**Screening crystals of three elements for a set value of mean nearest-neighbour distance**

Among 11 crystals of three elements, one is sought whose mean nearest-neighbour distance equals 2.204 Å to within 0.020 Å. Candidates are calculated one by one with PBEsol in Quantum ESPRESSO. The candidates and their known mean atomic masses are listed here.

```
candidate,structure,mean atomic mass (u)
TaAlC2,R-3m,58
Na3SbO3,I-43m,34
Ni8Si3Ge,Pm,52
Mg4Tl3Ag,Im-3m,102
CuCrO2,C2/m,37
TaWN2,Pmm2,98
LiHgN,half-Heusler,74
Li6BiN,P-6m2,33
LiAl2Ir,Heusler,63
Pb2SbF,P4/mmm,139
La2Sc2Si3,P-6m2,65
```

Previous results for crystals of three elements relate the two properties. Those with a higher mean atomic mass mostly have a larger mean nearest-neighbour distance, and this directs the choice. The first candidate is Pb2SbF. Its mean nearest-neighbour distance comes out as 2.713 Å. Since the value is too high, the search moves to a lower mean atomic mass. TaWN2, with 98 u, gives 2.192 Å. The target is reached with TaWN2, at 2.192 Å, after two runs.